The question is at which biaxial strain in the (0001) plane the density of TiSnSeS3 (P3m1) reaches 4.57 g/cm³, within 0.01 g/cm³. Calculations with LDA in CP2K answer it. We can run calculations at the following settings only: 0, +0.8, +1.6 and +2.4 %.

The first setting tried is +2.4 %. The calculation gives 4.54 g/cm³.

The last value was too low. It is known that stretching a crystal usually lowers its density. We therefore try +1.6 %. With this setting the result is 4.57 g/cm³. The result lies within the tolerance. The search took two runs in total.